The task is to find the biaxial strain in the (001) plane that brings the in-plane stress of TiAl (P4/mmm) to -2.13 GPa, within 0.50 GPa. Each run is a calculation with optB88-vdW in VASP. Runs are possible only at the settings -3, -1.5, +1.5 and +3 %.

Step 1: run at -3 %. The value is -5.59 GPa.

The value so far is too low. We know that more stretching needs more tensile stress. This tells us which side to search. The next setting is +1.5 %, and it gives 2.32 GPa.

A straight line through the last two runs reaches the target at about -1.0 %. The nearest available setting is -1.5 %. It gives -2.46 GPa.

The result agrees with the target -2.13 GPa within the tolerance. We stop after three runs.

The table below lists all runs described above. They appear in the order in which they were made.

| strain (%) | in-plane stress (GPa) |
|---|---|
| -3 | -5.59 |
| 1.5 | 2.32 |
| -1.5 | -2.46 |